Goal: a mean nearest-neighbour distance of 2.636 Å, within 0.030 Å, among 15 crystals of three elements. One candidate per run, calculated with PBE in VASP 6.6.1. Each candidate is listed with its known mean atomic mass:

```
candidate         mean atomic mass (u)
Si6Sn5C (Cm)                      64.5
AlGa4P5 (R3m)                     46.1
ZnGe3O4 (Cmmm)                    43.4
Cu2SeO (P-4m2)                    55.5
Sc3Ga2N5 (C2/m)                   34.4
SiGeSn2 (C2/m)                    84.5
Zr3HfO8 (P-42m)                   48.3
NiPtRu2 (P4mm)                   114.0
TaV3O8 (C2/m)                     38.5
Ta2Si3C5 (P3m1)                   50.6
Bi2Te2O (P4/nmm)                 137.8
BaFe4Sb12 (Im-3)                 107.2
Li2GaAu (F-43m)                   70.1
TaVO5 (Pm)                        44.6
Al4As3N (Cmmm)                    43.3
```

For crystals of three elements, the mean nearest-neighbour distance is mostly larger where the mean atomic mass is higher, according to earlier results. The next candidate is chosen on this basis.

First, ZnGe3O4 is calculated. Its mean nearest-neighbour distance is 2.282 Å. To raise the result, SiGeSn2 is tried, with a higher mean atomic mass of 84.5 u. It gives 2.552 Å. The last two results give a linear estimate of about 97.3 u for the mean atomic mass, so BaFe4Sb12, at 107.2 u, is next. It gives 2.630 Å. This is the crystal being looked for. The search ends after three runs.